## The volume per atom of VSbS4 (P3m1) as a function of biaxial strain in the (0001) plane: locating the target

This part of the work searches over biaxial strain in the (0001) plane for VSbS4 (P3m1) until its volume per atom matches 19.055 Å³ to within 0.040 Å³, using PBE+D3(BJ) calculations in VASP. For now, the set of settings we can run is limited to -3, -2, -1 and 0 %.

The first run, at 0 %, gives 19.878 Å³. So far the result is too high. Since stretching a crystal usually gives it more volume, we moved to -1 % next, and that gave 19.613 Å³. A straight line through the last two runs reaches the target at about -3.1 %. The nearest setting we can use is -3 %, which gives 19.042 Å³. This is close enough to the target of 19.055 Å³, and we stop after three runs.